### Search among crystals of space group P3m1 that contain sulfur for a target minimum direct gap

Target: a minimum direct gap of 2.2 eV, within 0.1 eV. Candidates: 12 crystals of space group P3m1 that contain sulfur. Method: PBE+D3(BJ) in Quantum ESPRESSO, one candidate per run. The candidates and their known mean atomic masses:

| candidate | mean atomic mass (u) |
|---|---|
| Al4SeS3 | 35.4 |
| In8Te2Se5S | 100.0 |
| In8Te3Se3S2 | 100.1 |
| Ga3InS4 | 56.5 |
| GaIn5Se5S | 89.2 |
| Ga4In4Se7S | 82.7 |
| MgZnCdS3 | 49.7 |
| Ga3InSe3S | 74.1 |
| GaIn3Se2S2 | 79.5 |
| Ga8Te2Se3S3 | 71.6 |
| ZnS | 48.7 |
| Sn4Se3S5 | 72.7 |

For crystals of space group P3m1 that contain sulfur, earlier results link a higher mean atomic mass to a smaller minimum direct gap in most cases. Candidates are chosen with this in mind.

First, MgZnCdS3 is calculated. Result: 1.8 eV.

The value is too low. The candidate Al4SeS3 has a lower mean atomic mass, 35.4 u, and its result is 2.4 eV.

The value is too high. The candidate ZnS has a higher mean atomic mass, 48.7 u, and its result is 2.2 eV.

The search ends with this crystal.